This section searches 12 films with (010) faces that contain arsenic for one with a band gap of 0.822 eV to within 0.050 eV, calculating the band gap of each candidate in turn with PBE in GPAW.

Table: mean nearest-neighbour distance of the candidates, from earlier calculations.

| candidate | crystal structure | film | mean nearest-neighbour distance (Å) |
|---|---|---|---|
| AlGa4As5(010) | Cm | 4.1 Å | 2.4340 |
| Ga2As(010) | – | 12 Å, As at the surface | 2.5848 |
| AlGa2Sb2As(010) | Imm2 | 8.6 Å | 2.5814 |
| AlIn2AsP2(010) | Imm2 | 12.4 Å | 2.4590 |
| CuAsS(010) | Pnma | 5.7 Å | 2.2224 |
| AlGa2SbAs2(010) | Cm | 8.4 Å | 2.5090 |
| Ga3Sb2As(010) | Imm2 | 6.4 Å | 2.5760 |
| Al2GaAsP2(010) | Imm2 | 11.7 Å | 2.3853 |
| ZnAs(010) | Pbca | 3.7 Å | 2.4342 |
| Ga2InAs3(010) | Imm2 | 12.5 Å | 2.5118 |
| Ga5InAs6(010) | Cm | 12.4 Å | 2.4976 |
| Nb2AsP(010) | Imm2 | 5.2 Å | 2.5171 |

Earlier results for films with (010) faces that contain arsenic show that those with a larger mean nearest-neighbour distance mostly have a smaller band gap. This guides the choice of candidates. CuAsS(010) is taken first. Result: 0.927 eV. This is too high, so a crystal with a larger mean nearest-neighbour distance is next: AlGa4As5(010), with a mean nearest-neighbour distance of 2.4340 Å. It gives 1.645 eV. The result for AlGa4As5(010) moved away from the target, against the rule of thumb. The mean nearest-neighbour distance is therefore not all that counts. The search continues. Since the result exceeds the target, the search turns to AlGa2Sb2As(010), whose mean nearest-neighbour distance is larger, at 2.5814 Å. Its result is 0.767 eV. A straight line through the previous two results gives a mean nearest-neighbour distance of about 2.5722 Å for the target. Next is Ga3Sb2As(010) (2.5760 Å), the nearest remaining, with 0.179 eV. Contrary to the rule, Ga3Sb2As(010) lies further from the target than the previous candidate, so the mean nearest-neighbour distance does not determine the result alone. Since the result falls short of the target, the search turns to ZnAs(010), whose mean nearest-neighbour distance is smaller, at 2.4342 Å. Its result is 1.137 eV. By a linear estimate, the target corresponds to a mean nearest-neighbour distance of roughly 2.4808 Å. Of those left, Ga5InAs6(010), at 2.4976 Å, is the closest and yields 0.796 eV. This is within the tolerance of the target, so this crystal is the one sought.